The task is to locate the biaxial strain in the (0001) plane for which the volume per atom of TaNb2N3 (R32) equals 10.34 Å³, with a tolerance of 0.03 Å³. All runs use PET-MAD-S 1.6 in UPET. Calculations are available only at -3, -2, -1 and 0 %, so the question can be answered only for these settings.

The search begins at 0 %, where the result is 10.88 Å³.
Given that stretching a crystal usually gives it more volume, and that the present value is too high, the setting -2 % follows. Its result is 10.51 Å³.
The last two runs, joined by a straight line, point to roughly -2.9 %. Since -3 % is the nearest setting available, it is calculated next and gives 10.34 Å³.
That value is acceptable, and the search is complete.